The target is a shear modulus of 33.5 GPa ± 0.5 GPa for Sr2BrN (R-3m). The share of Sr replaced by Ca is varied, and each setting is evaluated with PBEsol in VASP. No settings other than 0, 25, 50, 75 and 100 % are accessible in the calculations.

At 25 %, the first calculation yielded 31.2 GPa. Being below the target, this value calls for a second run to show which way to go. At 50 %, 33.4 GPa was obtained. With this result inside the tolerance, the search was concluded after two runs.